The question is simple: for which share of S replaced by Se does the maximum zone-centre vibration frequency of AlInS3 (R32) come to 310.2 cm⁻¹, within a margin of 4.0 cm⁻¹? Calculations with PET-MAD-S 1.6 in UPET 0.3.1 supply the answer. Any answer has to come from a short list, since runs are available at 0, 16.7, 50, 83.3 and 100 % and nowhere in between.

The first run, at 16.7 %, gives 364.2 cm⁻¹. That is too high, and a single run does not show which way to go, so a second is made at 50 %. It gives 348.5 cm⁻¹.

We are heading the right way but have not gone far enough, so 100 % comes next. It gives 295.4 cm⁻¹. A linear estimate from the last two runs points to roughly 86 %, so the next run is at 83.3 %, the nearest available, giving 308.4 cm⁻¹. That lies within the tolerance, and no further runs are needed.